In this part we want to find the strain along [010] under uniaxial stress at which the volume per atom of NbRh (Pmma) reaches 16.218 Å³, within 0.002 Å³. To answer this we ran calculations with CHGNet 0.3.0 in the chgnet package. Our choice was restricted to the settings we could actually run, which were -2, -1, 0, +1 and +2 %.

The first run, at +1 %, gives 16.213 Å³.

So far the value is too low. We know that stretching a crystal usually gives it more volume, so the next step was +2 %, which gave 16.218 Å³.

We stopped here, since this result is within the tolerance. In total the search took two runs.